Target: a defect formation energy of 3.3 eV, within 0.1 eV, among 15 sulfur vacancies. Each candidate is calculated separately with rVV10 in the unnamed code.

The candidates and their maximum shift of a host atom, taken from earlier calculations:

<table>
<tr><th>candidate</th><th>crystal structure</th><th>defect</th><th>max. shift of a host atom (Å)</th></tr>
<tr><td>GaNiS2Br2</td><td>Pmm2</td><td>S vacancy (site 2 of 2), cell of 23 atoms</td><td>0.287</td></tr>
<tr><td>Hf2SnSe3S3</td><td>P3m1</td><td>S vacancy (site 2 of 3), cell of 62 atoms</td><td>0.601</td></tr>
<tr><td>W4Te5S3</td><td>P3m1</td><td>S vacancy (site 2 of 3), cell of 47 atoms</td><td>0.060</td></tr>
<tr><td>NbWSeS3</td><td>Cm</td><td>S vacancy (site 6 of 6), cell of 23 atoms</td><td>0.185</td></tr>
<tr><td>SiSnS4</td><td>P-4m2</td><td>S vacancy (next to 2 Sn), cell of 23 atoms</td><td>0.242</td></tr>
<tr><td>P2S7</td><td>P-1</td><td>S vacancy (site 1 of 7), cell of 35 atoms</td><td>0.443</td></tr>
<tr><td>GaInSeS</td><td>P-6m2</td><td>S vacancy, cell of 31 atoms</td><td>0.240</td></tr>
<tr><td>ZrSnS4</td><td>P2/m</td><td>S vacancy (next to 2 Sn and 1 Zr), cell of 23 atoms</td><td>0.455</td></tr>
<tr><td>TaS2</td><td>R3m</td><td>S vacancy (site 3 of 4), cell of 23 atoms</td><td>0.082</td></tr>
<tr><td>GeSb2Te2S2</td><td>R3m</td><td>S vacancy (6-fold site), cell of 27 atoms</td><td>0.291</td></tr>
<tr><td>CrSBr</td><td>Pmmn</td><td>S vacancy, cell of 35 atoms</td><td>0.154</td></tr>
<tr><td>W3MoS8</td><td>P-6m2</td><td>S vacancy (site 2 of 4), cell of 47 atoms</td><td>0.055</td></tr>
<tr><td>NiPS3</td><td>C2/m</td><td>S vacancy (site 2 of 2), cell of 29 atoms</td><td>0.329</td></tr>
<tr><td>Zr2Hf3SeS9</td><td>Cm</td><td>S vacancy (site 7 of 9), cell of 29 atoms</td><td>0.344</td></tr>
<tr><td>GeSnSeS</td><td>Pm</td><td>S vacancy (next to 1 Ge and 2 Sn), cell of 31 atoms</td><td>0.353</td></tr>
</table>

The selection uses a trend seen in earlier results for sulfur vacancies: a larger maximum shift of a host atom mostly comes with a lower defect formation energy.

1. Starting with the S vacancy in P2S7 gives 1.2 eV.
2. Too low. Moving to a smaller maximum shift of a host atom, the S vacancy in CrSBr (0.154 Å) is calculated next and gives 3.0 eV.
3. From the last two results, a linear estimate places the target at a maximum shift of a host atom of about 0.106 Å. The candidate nearest to this is the S vacancy in TaS2, with a maximum shift of a host atom of 0.082 Å. It gives 3.3 eV.

With a deviation from 3.3 eV inside the tolerance, this crystal is the one sought.